Among 12 crystals that contain molybdenum, we seek one with a formation energy of −1.851 eV/atom to within 0.060 eV/atom, calculating the formation energy with TPSS in VASP for one candidate at a time. Earlier calculations provide the mean nearest-neighbour distance for every candidate, as summarised in the following table.

```
candidate	structure	mean nearest-neighbour distance (Å)
TaNb2Mo3	P4/mmm	2.7837
TiMoSi	P3m1	2.5472
MoO2	P4_2/mnm	1.9706
HfMoN2F2	P-4m2	2.1767
TaW2Mo3	P4/mmm	2.7447
NbMo3	Cu3Au type	2.8598
TiMoN	P3m1	2.0878
CrMoN2	P-3m1	2.0728
TaMoN2	Pmm2	2.2030
ZrMoN2	P-3m1	2.2297
Ti3MoSi4	Pmmm	2.5706
CoNiIrMo	Pmmm	2.5803
```

In the case of crystals that contain molybdenum, earlier work shows that a larger mean nearest-neighbour distance is largely associated with a higher formation energy, and the search is steered accordingly.

The initial calculation, for CrMoN2, returns a formation energy of −0.455 eV/atom. With the value too high, a smaller mean nearest-neighbour distance is sought, and MoO2 (1.9706 Å) is selected. It returns −1.858 eV/atom. As this matches the target within the tolerance, the crystal sought has been found and the search terminates.